## Finding the share of Ba replaced by Sr that gives BaSnO3 (cubic perovskite) a set band gap

Target: a band gap of 2.05 eV for BaSnO3 (cubic perovskite), within 0.03 eV. Calculations with LAK in VASP search over share of Ba replaced by Sr. The geometries come from an earlier relaxation with r2SCAN. The search is limited to runs at 0, 33.3, 66.7 and 100 %.

Run one: 33.3 %, with 2.25 eV.

This is above the target. To find the direction, a second run follows at 0 %, giving 2.05 eV.

That meets the target of 2.05 eV within tolerance. The search stops here, after two runs.